I wanted one of 15 crystals that contain tantalum with a volume per atom of 11.508 Å³, within 0.500 Å³. The candidates were calculated one by one with PBEsol in VASP.

The mean atomic mass is already known for every candidate:

| candidate | structure | mean atomic mass (u) |
|---|---|---|
| Ta2Se8I | I422 | 101.87 |
| TaAl2SbO8 | P2 | 40.39 |
| Ta2Nb2CrN5 | C2/m | 66.97 |
| ZrTa2SiC2 | P-3m1 | 84.21 |
| TaAsO4 | Pmn2_1 | 53.31 |
| TaNi3Si3Ge | Pm | 64.24 |
| TiTaCoRu | Pmmm | 97.20 |
| TaAg | CsCl type | 144.41 |
| ScTaFe2 | Heusler | 84.40 |
| Ta2W4Mo | R-3m | 170.46 |
| Ta3Nb4WC4 | P3m1 | 95.53 |
| TaNbV2C4 | C2/m | 52.97 |
| TaIrO4 | Cmmm | 72.86 |
| Ta3Re7 | P3m1 | 184.63 |
| Li2TaNbSe6 | R3 | 76.16 |

For crystals that contain tantalum, earlier results suggest that those with a higher mean atomic mass mostly have a larger volume per atom too. That helps narrow down which candidate to try.

The first calculation is for TaNbV2C4. It gives 9.908 Å³. That's too low, so next is a crystal with a higher mean atomic mass: Ta2Nb2CrN5, at 66.97 u. It gives 10.184 Å³. A straight line through the last two results puts the target at a mean atomic mass of about 134.13 u. Of the candidates left, TaAg is closest (144.41 u), and it gives 17.233 Å³. Drawing a straight line through the previous two points, the target should be near a mean atomic mass of 81.52 u. The nearest remaining candidate is ZrTa2SiC2, at 84.21 u, which gives 13.477 Å³. Since the result is above the target, I picked a crystal with a lower mean atomic mass, TaIrO4 with 72.86 u, and got 11.233 Å³. This crystal fits 11.508 Å³, which means the search is over after five runs.